Among 9 films with (10-11) faces, we look for a surface energy of 0.511 J/m². Anything within 0.060 J/m² will do. The surface energy comes from PET-OMat-S calculations in UPET 0.3.1, done for one candidate after another.

Earlier calculations give the mean nearest-neighbour distance of each candidate. They are listed below.

```
candidate        crystal structure    film  mean nearest-neighbour distance (Å)
Sn4P3(10-11)                  R-3m   6.9 Å                               2.6579
AgAu(10-11)                   R-3m  10.1 Å                               2.8767
Li3In2(10-11)                 R-3m  11.7 Å                               2.8579
AlAg(10-11)                   R-3m   5.1 Å                               2.6644
Cr7W6(10-11)                  R-3m   8.2 Å                               2.4175
Ni2Cu3(10-11)                 R-3m   6.5 Å                               2.4404
NbFe6Ge6(10-11)             P6/mmm  11.5 Å                               2.4752
BaCd2As2(10-11)              P-3m1  10.6 Å                               2.8421
TiNiO3(10-11)                  R-3   8.4 Å                               1.8710
```

We can use a trend seen in films with (10-11) faces. Those with a larger mean nearest-neighbour distance mostly have a lower surface energy. Candidate one is BaCd2As2(10-11), with a result of 0.298 J/m². With the result below the target, the search moved to Sn4P3(10-11), whose mean nearest-neighbour distance is smaller at 2.6579 Å, and obtained 0.478 J/m². We have found the crystal we were looking for. The search is over.